Let us find, among 8 crystals of space group P4/mmm, one whose density is 6.44 g/cm³ within 0.30 g/cm³. We calculate the candidates one by one with revPBE in the unnamed plane-wave code. The candidates and their known mean atomic mass are as follows.

```
candidate	mean atomic mass (u)
FePt	125
MnPt	125
ZnNi	62
TaSbSe	127
NaBi	116
TiO	32
Zr3TiN4	47
NiPt	127
```

For crystals of space group P4/mmm, earlier results show the mean atomic mass and the density mostly rising together, so a higher mean atomic mass suggests a higher density. That guides our choice.

Starting with TiO, we get 3.07 g/cm³. This is too low, so a crystal with a higher mean atomic mass is chosen next: ZnNi, with a mean atomic mass of 62 u. It gives 8.33 g/cm³. Drawing a straight line through the last two points, we expect the target near a mean atomic mass of 51 u. The closest candidate left is Zr3TiN4, at 47 u. Its result is 6.67 g/cm³. So this crystal is the one we were looking for.